At what pressure does the basal-plane product of resistivity and mean free path of MoSi2 (I4/mmm) come to 56.3 ×10⁻¹⁶ Ω m² (within 0.2 ×10⁻¹⁶ Ω m²)? To find out, we ran PBEsol calculations in the unnamed code. Runs can only be done at the following settings: 0, 3, 6, 9 and 12 GPa.

The first run, at 0 GPa, gives 58.8 ×10⁻¹⁶ Ω m².

With the first run at one end of the range and its value too high, the remaining choices all lie on one side. Running 6 GPa gives 56.3 ×10⁻¹⁶ Ω m². The target of 56.3 ×10⁻¹⁶ Ω m² is met within the tolerance, and the search ends here.